**Which of the crystals of three elements has the wanted band gap**

Which of the 13 crystals of three elements has a band gap of 0.60 eV, within 0.09 eV? We calculate the band gap of one candidate after another with PBEsol+D3(BJ) in Quantum ESPRESSO. The geometries were taken from an earlier relaxation with PBE, a method different from the one used here. What we know beforehand is the mean atomic mass of every candidate, listed here:

| candidate | structure | mean atomic mass (u) |
|---|---|---|
| Cd5Pb3Te8 | Cm | 138 |
| SiSnC2 | P3m1 | 43 |
| LiAg2Sn | Heusler | 85 |
| CsNaCl2 | R-3m | 57 |
| AlIn2As3 | I-4m2 | 80 |
| Ga2AsP | Cm | 61 |
| CsCuI3 | P6_3/mmc | 115 |
| AlGa2N3 | Imm2 | 35 |
| MgZn3O4 | R3m | 36 |
| AlGa2P3 | Imm2 | 43 |
| AlGa2As3 | Imm2 | 65 |
| Cd2TeO | P3m1 | 92 |
| AlGa2Sb3 | Imm2 | 89 |

Within crystals of three elements, those with a higher mean atomic mass have in earlier results mostly shown a smaller band gap, so the mean atomic mass serves as a guide when choosing among the candidates.

The search starts with MgZn3O4, for which the result is 0.96 eV. Since the result is above the target, we turn to a crystal with a higher mean atomic mass, namely SiSnC2 (43 u). It gives 0.96 eV. The value is too high. A higher mean atomic mass should help, so we take Ga2AsP, whose mean atomic mass is 61 u, and obtain 0.74 eV. Taking the last two results as points on a straight line places the target at a mean atomic mass near 72 u. With 65 u, AlGa2As3 is the nearest remaining candidate. It gives 0.61 eV. This crystal satisfies the target of 0.60 eV, which ends the search.